The aim is to find the biaxial strain in the (001) plane at which the volume per atom of Si7Sn (Pm) equals 21.914 Å³, within a tolerance of 0.030 Å³. The calculations use PET-OMat-S in UPET. The set of settings at which calculations were possible is limited to -1, -0.5, 0, +0.5 and +1 %.

Calculated at 0 %, the value is 22.062 Å³. At this stage the result is too high. It is known that stretching a crystal usually gives it more volume, and the search therefore moves to -0.5 %. This setting gives 21.901 Å³. This lies within the tolerance around the target of 21.914 Å³, and the search ends after two runs. An interpolation between the runs places the exact value of 21.914 Å³ at approximately -0.460 %.